# Crystals of three elements: selection by elastic constant C11

The aim is to find, among 10 crystals of three elements, one with an elastic constant C11 of 92.3 GPa within 10.0 GPa. Candidates are calculated one at a time with vdW-DF in SIESTA 5.4.2. From earlier calculations, the candidates have the following values of formation energy.

```
candidate         structure  formation energy (eV/atom)
Al2PN                  P3m1                       -0.87
NaReO4             I4_1/amd                       -2.09
MgTaO3     cubic perovskite                       -2.55
LiIn2Ir             Heusler                       -0.24
TaZnO3     cubic perovskite                       -2.26
HfNbC2               P4/mmm                       -0.89
LiLaAg                P-6m2                       -0.19
ZnSiN2                  R3m                       -0.63
TaHgO3     cubic perovskite                       -2.25
LaZnAg                P-6m2                       -0.36
```

Within crystals of three elements, earlier data show that crystals with a higher formation energy mostly have a lower elastic constant C11. This is used to direct the search. The calculation for TaZnO3, the first candidate, gives an elastic constant C11 of 373.9 GPa. The result exceeds the target, so the search turns to a higher formation energy. With LaZnAg, whose formation energy is -0.36 eV/atom, the value is 91.4 GPa. This crystal is the one sought, and the search ends here.